**Finding the biaxial strain in the (0001) plane that gives In3SbAsN (P3m1) a chosen volume per atom**

The task is to find the biaxial strain in the (0001) plane at which In3SbAsN (P3m1) has a volume per atom of 25.77 Å³, to within 0.04 Å³. The calculations use PET-MAD-S 1.6 in UPET 0.3.1. Only the following settings are available for runs: -0.8, 0, +0.8 and +1.6 %.

Starting at 0 %, we find 25.52 Å³. At this stage the value is too low. Physics helps with the next step: stretching a crystal usually gives it more volume. We therefore choose +1.6 %, which gives 26.05 Å³. A straight line through the last two runs reaches the target at about +0.75 %. The nearest available setting is +0.8 %, which gives 25.78 Å³. That is within the tolerance, and the search is complete.